Using BEEF-vdW in VASP 6.6.1, the effective hole mass was computed candidate by candidate to find, among 11 crystals of three elements, one at 0.24 mₑ within 0.05 mₑ. Earlier calculations had provided the minimum direct gap for every candidate, as summarised in the following table.

| candidate | structure | minimum direct gap (eV) |
|---|---|---|
| Y2Si2Se7 | C2/m | 0.999 |
| ScAuTe2 | R-3m | 0.767 |
| AlIn4P5 | R3m | 0.803 |
| Sr2PbO4 | I4/mmm | 1.513 |
| Sr2SiO4 | I4/mmm | 4.654 |
| HfSiS4 | I4_1/amd | 1.931 |
| LuNbO4 | I4_1/a | 3.817 |
| LuGaO3 | cubic perovskite | 3.891 |
| LiGaS2 | I-42d | 2.997 |
| YGaO3 | cubic perovskite | 3.463 |
| Al5Sb2As3 | Imm2 | 0.971 |

Earlier results for crystals of three elements showed that those with a larger minimum direct gap mostly had a larger effective hole mass. This trend guided the choice of candidates.

For Sr2PbO4, calculated first, the effective hole mass came out as 1.55 mₑ. As the result was too high, ScAuTe2 followed, with a smaller minimum direct gap of 0.767 eV. It gave 0.27 mₑ. This crystal was accordingly the one sought, and no further candidates were examined after two runs.